# Adjusting pressure to reach a target density in Si5Ge6C (P3m1)

This search looks for the pressure that brings the density of Si5Ge6C (P3m1) to 4.322 g/cm³ within 0.040 g/cm³. All runs use PBEsol in GPAW. Runs are possible only at the following settings: 0, 5, 10 and 20 GPa.

The first run, at 0 GPa, gives 4.118 g/cm³. At present the value is too low. Physics tells us that pressure raises the density, so 10 GPa comes next. Its result is 4.533 g/cm³. From the last two runs, a straight line puts the target at about 4.9 GPa. Closest to that is 5 GPa, with a result of 4.340 g/cm³. This lies within the tolerance, so the search ends here.